**Setting the electronic permittivity of ScAlGaN3 (Imm2) through adjustment of the biaxial strain in the (001) plane**

The question addressed here is which biaxial strain in the (001) plane gives ScAlGaN3 (Imm2) an electronic permittivity of 8.25, to within 0.01. Runs are carried out with PBE in VASP 6.6.1. Calculations can be run only at the following settings: -1, 0, +1 and +2 %.

The search begins at 0 %, where the value is 8.03. Too low so far. A second run, needed to establish the direction, is made at +1 % and returns 8.13. A straight line through the last two runs reaches the target at about +2.2 %. The nearest available setting is +2 %, which gives 8.25. This is within tolerance of the target, so the search ends here.